# Locating the biaxial strain in its plane at which ZrTeSe (single layer) attains a required density of states near the Fermi level

We sought the biaxial strain in its plane at which the density of states near the Fermi level of ZrTeSe (single layer) reaches 0.185 states/eV per atom, within 0.006 states/eV per atom, using LDA calculations in CP2K. Runs are available at -2, -1, 0 and +2 % and at no other settings.

At -2 %, the calculated value is 0.308 states/eV per atom. Since the first run was made at an extreme setting and the value obtained was too high, the remaining settings all lie on one side. Of these, 0 % is the next, and it gives 0.257 states/eV per atom.

A straight line through the last two runs reaches the target at about +2.8 %. The nearest available setting is +2 %, which gives 0.185 states/eV per atom. This meets the target within the tolerance, and the search is therefore complete.